Finding a crystal with a given shear modulus among crystals that contain scandium

PET-OMat-S+D3(BJ) calculations in UPET 0.3.1, done one candidate at a time, are used to find which of 13 crystals that contain scandium has a shear modulus within 5.00 GPa of 116.62 GPa. For each candidate, the mean nearest-neighbour distance is available from earlier calculations:

| candidate | mean nearest-neighbour distance (Å) |
|---|---|
| Y2ScInN4 (R3m) | 2.34 |
| ScAl2Ga2InN6 (Cm) | 1.94 |
| ScSb3Te3Se3 (R3m) | 2.88 |
| ScInN2 (C2/m) | 2.25 |
| YScInN3 (Cmcm) | 2.28 |
| Sc2Ga3InN6 (P3m1) | 2.18 |
| ScN (P6_3/mmc) | 2.14 |
| Sc4InN5 (I4/mmm) | 2.22 |
| Sc2SeS2 (P-3m1) | 2.45 |
| Cs2NaScCl6 (Fm-3m) | 2.76 |
| Sc2AlIn2N5 (R3m) | 2.22 |
| Sc7InN8 (P2/m) | 2.23 |
| ScCd2CuS4 (I-42m) | 2.38 |

For crystals that contain scandium, earlier results suggest that the shear modulus is mostly lower where the mean nearest-neighbour distance is larger. We use this as a guide.

First, Sc4InN5 is calculated, with a result of 138.51 GPa. The result lies above the target, so we pick Y2ScInN4, whose mean nearest-neighbour distance of 2.34 Å is larger. Its result is 104.01 GPa. A linear estimate from the last two results places the target near a mean nearest-neighbour distance of 2.30 Å. The nearest remaining candidate is YScInN3 (2.28 Å), which yields 110.84 GPa. We next take Sc7InN8, whose mean nearest-neighbour distance of 2.23 Å is closest to the linear estimate of 2.23 Å from the last two results. It gives 145.09 GPa. This is too high, so we move to a crystal with a larger mean nearest-neighbour distance: ScInN2, with 2.25 Å. It gives 113.13 GPa. With this result inside the tolerance, the search stops here, after five runs.